Which of 12 crystals that contain silver has a formation energy of -0.72 eV/atom, within 0.06 eV/atom? We calculate the formation energy one candidate at a time with PET-MAD-S 1.6 in UPET 0.3.1. The following table collects the mean atomic mass, which is known in advance for all candidates.

```
candidate,mean atomic mass (u)
NaSc2AgSe4 (P4/mmm),67.08
Na3Ag2Cl5 (R-3m),46.20
Na2AgAs (Cmcm),57.19
LiAl2AgSe4 (I-4),60.58
InAg2 (P6_3/mmc),110.19
AlAgSeS (R3m),61.47
Hf2Ag (I4/mmm),154.95
AgAu3PtIr (P4mm),181.01
GaAgTe2 (P3m1),108.20
Zr2Ag (Cmmm),96.77
Ag4BrCl3 (P-43m),77.22
Ag3SCl (R3),78.22
```

The choice of candidates was guided by earlier results for crystals that contain silver, in which a higher mean atomic mass mostly came with a higher formation energy.

For the first candidate, Hf2Ag, the calculation gives -0.10 eV/atom.

This is too high, so a crystal with a lower mean atomic mass comes next: GaAgTe2, whose mean atomic mass is 108.20 u. It gives -0.25 eV/atom.

Since the result lies above the target, we turn to a crystal with a lower mean atomic mass, namely Ag4BrCl3 (77.22 u), which yields -0.57 eV/atom.

The straight line through the last two points reaches the target at a mean atomic mass near 62.70 u, and AlAgSeS, whose mean atomic mass of 61.47 u is closest among those left, yields -0.68 eV/atom.

This crystal therefore meets the target of -0.72 eV/atom, which completes the search after four runs.